Which of these 12 crystals that contain gallium reaches an elastic constant C44 of 52.90 GPa, to within 2.00 GPa? To find out, we run PBEsol calculations in VASP 6.6.1, one crystal after another. For reference, the candidates and their volumes per atom from earlier calculations are:

| candidate | structure | volume per atom (Å³) |
|---|---|---|
| Ga2PN | P3m1 | 15.5 |
| Al3GaSbAs3 | R3m | 24.4 |
| GaCu2Ag | F-43m | 13.6 |
| AlGa2As2N | I-4m2 | 18.4 |
| LiGaAg2 | Heusler | 15.2 |
| GaIn2Bi3 | I-4m2 | 35.8 |
| AlGa2As3 | P3m1 | 22.8 |
| Ga2AsP | I-42d | 21.3 |
| GaN | wurtzite | 11.4 |
| Al4GaAs3N2 | I-4m2 | 17.2 |
| GaRh | CsCl type | 13.4 |
| AlGa3SbP3 | R3m | 22.2 |

For crystals that contain gallium, earlier calculations suggest that as volume per atom rises, elastic constant C44 tends to fall. The choice of the next candidate follows this trend.

1. Our first calculation is for AlGa3SbP3, with a result of 38.71 GPa.
2. Since we fell short, the next choice is Al4GaAs3N2, with a smaller volume per atom of 17.2 Å³. Its result is 57.18 GPa.
3. The last two results, joined by a straight line, point to a volume per atom near 18.4 Å³. Running AlGa2As2N, whose volume per atom of 18.4 Å³ is the nearest among those left, gives 54.88 GPa.

Since the value is within the tolerance, this is the crystal the search was meant to find.